### Crystals of space group Imm2: selection by formation energy

Question: which of 11 crystals of space group Imm2 has a formation energy of −0.624 eV/atom, within 0.020 eV/atom? The formation energy is calculated with PBE in Quantum ESPRESSO 7.5, one candidate at a time.

Known volumes per atom of the candidates, from earlier calculations:

| candidate | volume per atom (Å³) |
|---|---|
| Cd7Te2Se2S3 | 29.86 |
| NaS2N | 25.34 |
| AlIn4P5 | 25.14 |
| MnCrSe2 | 18.78 |
| YAlGaN3 | 11.21 |
| HfTiMoN3 | 10.56 |
| Al2GaAs2P | 22.65 |
| AlGaInP3 | 22.64 |
| AlGa4N5 | 11.54 |
| PdPtCl8 | 24.06 |
| CrWN2 | 9.48 |

Since earlier results for crystals of space group Imm2 mostly pair a larger volume per atom with a higher formation energy, the search is guided by the volume per atom.

The search starts with Al2GaAs2P, which gives −0.475 eV/atom. To lower the result, the next crystal has a smaller volume per atom: MnCrSe2, 18.78 Å³, giving −0.342 eV/atom. MnCrSe2 moved the result away from the target, against the rule of thumb. So volume per atom is not all that counts. The search continues. Since the value is too high, the next candidate has a smaller volume per atom: AlGa4N5, with 11.54 Å³. Result: −0.635 eV/atom. This is the crystal sought, and the search stops here after three runs.